Let's find the pressure at which the band gap of In2Ge2O7 (C2/m) hits 3.42 eV, within 0.03 eV. We use GPAW with HSE06@PBE for each run. We took the structures as relaxed with PBE and did not relax them again. The settings we can run are 0, 2.5, 5, 7.5 and 10 GPa, and those are the only ones available to us.

The first run is at 10 GPa, and it gives 3.95 eV. Starting at the edge of the available settings gave a value above what we want. Nothing lies past that edge, so the search can only continue inward, with 7.5 GPa. That run gives 3.88 eV. We keep going in the same direction, to 5 GPa, since the last step didn't reach the target. The result is 3.75 eV. A straight line through the last two runs reaches the target at about -1.3 GPa. The nearest setting we can use is 0 GPa, and it gives 3.44 eV. Close enough, so no further runs are needed.